At which thickness of a hydrogen-capped film with (111) faces does the ionisation energy of C (diamond) reach 3.67 eV, within 0.02 eV? Calculations with LDA in GPAW answer this. Only the values 6.2, 10.3, 14.4 and 18.5 Å can be sampled in the calculations.

At 6.2 Å, the first run gives 4.06 eV.

Run one used the outermost setting, and the value came out too high. The remaining settings are all on one side. The search moved to 10.3 Å. This run gave 3.83 eV.

The last change helped but fell short. At 14.4 Å, further along, the result is 3.73 eV.

The step went the right way. Going further, to 18.5 Å, gives 3.67 eV.

This value is close enough to the target. The search is complete after four runs.